This search aims to find which of 13 crystals that contain tin reaches a maximum zone-centre phonon frequency without LO shift of 258.3 cm⁻¹, to within 20.0 cm⁻¹. The calculations use PET-MAD-S 1.6+D3(BJ) in UPET 0.3.1, one crystal after another. What earlier calculations tell us about the mean nearest-neighbour distance of the candidates is summarised in this table.

| candidate | structure | mean nearest-neighbour distance (Å) |
|---|---|---|
| TiSn2S6 | C2/m | 2.497 |
| SnPbP2 | R3m | 2.558 |
| Cs2Sn2Br3Cl3 | Pmm2 | 3.024 |
| ZnSnN2 | R3m | 2.032 |
| Cs2SnI6 | Fm-3m | 3.144 |
| HfSn3SeS7 | P3m1 | 2.573 |
| Mg2GeSnN4 | Pc | 1.960 |
| Sn4Se5S3 | P3m1 | 2.639 |
| SnS2 | P4_2/nmc | 2.413 |
| Sn2AsP | R3m | 2.575 |
| SiSnC2 | R3m | 1.947 |
| Pt2SnSe4S2 | C2 | 2.470 |
| TiSn3Se2S6 | Cm | 2.522 |

Earlier results for crystals that contain tin offer a useful guide: among them, a larger mean nearest-neighbour distance mostly goes with a lower maximum zone-centre phonon frequency without LO shift. That pattern shapes the choice of which candidate to try.

The calculation begins with TiSn2S6 and returns 367.0 cm⁻¹. Being too high, the result points towards a larger mean nearest-neighbour distance, so Sn4Se5S3 is tried next. Its mean nearest-neighbour distance is 2.639 Å, and it yields 314.3 cm⁻¹. The value lies above the target. A larger mean nearest-neighbour distance is needed, and Cs2Sn2Br3Cl3, with 3.024 Å, gives 211.8 cm⁻¹. The search closes here with nothing found. The results so far, read together with the rule that guided each choice, place the wanted mean nearest-neighbour distance between 2.639 Å and 3.024 Å. No candidate left to try lies in that range, and the closest any result came was Cs2Sn2Br3Cl3's 211.8 cm⁻¹.